**Share of Hf replaced by Zr and the band gap of HfO2 (P4_2/nmc)**

At which share of Hf replaced by Zr does the band gap of HfO2 (P4_2/nmc) reach 6.405 eV, within 0.020 eV? This is answered by calculations with M06-SX in VASP 6.6.1. For this question, the available settings are 0, 25, 50, 75 and 100 % only.

The first run, at 50 %, gives 6.658 eV. With the value above the target and no trend yet known, the next run is at 25 %. It yields 6.796 eV.

A straight line through the last two runs reaches the target at about 96 %. The nearest available setting is 100 %, which gives 6.411 eV. This is within the tolerance, so the search ends.

The table below lists all runs described above, in the order in which they were made.

| share replaced (%) | band gap (eV) |
|---|---|
| 50 | 6.658 |
| 25 | 6.796 |
| 100 | 6.411 |